This search covers 13 crystals of four elements. It seeks a maximum zone-centre phonon frequency without LO shift of 231.33 cm⁻¹ (tolerance 20.00 cm⁻¹) and calculates it with PBE in VASP for one candidate at a time. The mean atomic mass of each candidate is already known:

\begin{tabular}{lrr}
\hline
candidate & structure & mean atomic mass (u) \\
\hline
Lu2AlGaO6 & R3 & 54 \\
KLaTeS & R3m & 84 \\
Mg2Cd2TeSe3 & P3m1 & 80 \\
Zn2Cd2TeS3 & P3m1 & 72 \\
GaInTl2Se4 & I-42m & 114 \\
GaInCu2O4 & P2/m & 47 \\
AlGa2AsP2 & Imm2 & 51 \\
MgCd3Te2S2 & P3m1 & 85 \\
NaLaSn2O6 & P4/mmm & 50 \\
La2TiPbO6 & R-3 & 63 \\
AlAuAsCl & R3m & 84 \\
Nb4CS2N & P-3m1 & 58 \\
Cs6IBrO2 & P4/mmm & 104 \\
\hline
\end{tabular}

Among crystals of four elements, a higher mean atomic mass has mostly gone with a lower maximum zone-centre phonon frequency without LO shift in earlier results, and the choice follows this.

For Nb4CS2N, the first candidate, the result is 635.66 cm⁻¹. Above the target. A higher mean atomic mass is tried with Cs6IBrO2 (104 u), which gives 233.00 cm⁻¹. This crystal is the one looked for, found after two runs.